**Finding a crystal with a set mean nearest-neighbour distance among crystals that contain gallium**

Among 11 crystals that contain gallium, we look for one with a mean nearest-neighbour distance of 2.2723 Å, within 0.0300 Å. The mean nearest-neighbour distance is calculated with SevenNet-l3i5 in SevenNet for one candidate after another. Before any calculation, we already know the mean atomic mass of each candidate, as listed below.

| candidate | structure | mean atomic mass (u) |
|---|---|---|
| Al2GaSb3 | P3m1 | 81.5 |
| Al2GaSb2As | P3m1 | 73.7 |
| Al4GaCo5 | P4/mmm | 47.2 |
| ScAl2GaN4 | Cm | 28.1 |
| YSc2GaN4 | R-3m | 38.1 |
| AlGaO3 | R32 | 28.9 |
| Ga6InSb5P2 | R3m | 86.0 |
| AlGaIn2O4 | P-3m1 | 48.8 |
| Al10Ga2C3 | C2 | 29.7 |
| ScGa2InS6 | P-3m1 | 49.2 |
| Al2GaF9 | P4/mmm | 24.6 |

We let earlier results for crystals that contain gallium guide the choice. In those, a higher mean atomic mass mostly came with a larger mean nearest-neighbour distance.

First we calculate Al2GaSb2As and find 2.5977 Å. The value lies above the target. Moving to a lower mean atomic mass, we calculate ScGa2InS6, whose mean atomic mass is 49.2 u, and get 2.4718 Å. Too high, then, and so the next candidate should have a lower mean atomic mass. We take YSc2GaN4 (38.1 u) and find 2.2713 Å. This is the crystal we were looking for, and the search ends here after three runs.